The target for InSe (P6_3/mmc) is a mean nearest-neighbour distance of 2.668 Å, within 0.003 Å. The setting to find is the biaxial strain in the (0001) plane, and PBE+D3 calculations in CP2K are used for it. The choice is limited to -4.5, -3, -1.5 and 0 %. Settings in between can't be run.

The search begins at 0 %, with a result of 2.675 Å.

The value so far is too high. Since stretching a crystal usually moves its atoms apart, the next setting to try is -1.5 %. It gives 2.660 Å. No setting meets the target. -1.5 % and 0 % are neighbours, and 2.668 Å lies between their results, but neither is within the tolerance. The closest is 0 %, at 2.675 Å. A straight line between the two reaches 2.668 Å at about -0.7 %.